**Choosing among crystals of space group P-6m2 by maximum zone-centre phonon frequency without LO shift**

We have 11 crystals of space group P-6m2. We look for one with a maximum zone-centre phonon frequency without LO shift of 622.9 cm⁻¹, within 30.0 cm⁻¹. Each candidate is calculated separately with PET-MAD-S 1.6, using UPET 0.3.1.

Earlier calculations give the mean nearest-neighbour distance of each candidate. They are listed below.

| candidate | mean nearest-neighbour distance (Å) |
|---|---|
| Mg2MoAs2F | 2.23 |
| BaAlGe | 2.88 |
| BaLu2Ta | 3.15 |
| NbRuGe | 2.61 |
| Li2Be2SbAs | 2.50 |
| LiIn2TlC2 | 2.23 |
| Ta2Nb3N5 | 2.22 |
| ZrHfNb2N4 | 2.23 |
| BaInPt | 3.00 |
| Cd2Cu2AsP | 2.52 |
| Sr2Ag2SbAs | 2.92 |

Among crystals of space group P-6m2, a larger mean nearest-neighbour distance mostly goes with a lower maximum zone-centre phonon frequency without LO shift. This is known from earlier results, and it guides our choice.

For Cd2Cu2AsP, the first candidate, we get 263.1 cm⁻¹.

The result lies below the target. So we turn to Ta2Nb3N5, which has a smaller mean nearest-neighbour distance of 2.22 Å. Its value is 806.3 cm⁻¹.

We are too high. A crystal with a larger mean nearest-neighbour distance should help. Li2Be2SbAs has 2.50 Å and gives 633.9 cm⁻¹.

This crystal meets the target of 622.9 cm⁻¹. We stop after three runs.